Candidates from crystals of space group Cmmm that contain germanium for a required bulk modulus

Candidates: 8 crystals of space group Cmmm that contain germanium. Wanted: a bulk modulus of 135.7 GPa, allowing 1.0 GPa. Each is calculated in turn with SevenNet-0 in SevenNet. Table of formation energies for the candidates, taken from earlier calculations:

| candidate | formation energy (eV/atom) |
|---|---|
| Zr4Cu4HgGe | -0.31 |
| TiGe2SnO8 | -1.98 |
| GeTeO4 | -1.16 |
| HfGeO4 | -2.56 |
| SiGeO4 | -2.13 |
| GeSnO4 | -1.64 |
| TiGeO4 | -2.36 |
| SiGe2SnO8 | -1.85 |

Earlier results for crystals of space group Cmmm that contain germanium show that those with a higher formation energy mostly have a lower bulk modulus. Used this to choose the next candidate.

First candidate: GeTeO4, bulk modulus 169.9 GPa. Result above target. Next candidate Zr4Cu4HgGe, whose formation energy of -0.31 eV/atom is higher. It gives 136.2 GPa. Match found: this is the crystal that was looked for. Search closed.